At which biaxial strain in the (010) plane does the density of states near the Fermi level of NiPtSi2 (Pmn2_1) come to 0.42 states/eV per atom, within 0.01 states/eV per atom? We determine this with PBEsol in VASP 6.6.1. The available settings are 0, +1.5, +3 and +4.5 %, and no others.

Our first run uses 0 % and returns 0.28 states/eV per atom. A first result below the target at the outermost setting leaves only one direction open. The search therefore turns to +1.5 % and finds 0.30 states/eV per atom. This moves toward the target without reaching it, so the next run lies further on, at +3 %. It gives 0.35 states/eV per atom. A straight line through the two latest results crosses the target near +5.1 %. We therefore calculate at +4.5 %, the nearest setting, and get 0.42 states/eV per atom. This is close enough to the target of 0.42 states/eV per atom, which ends the search after four runs.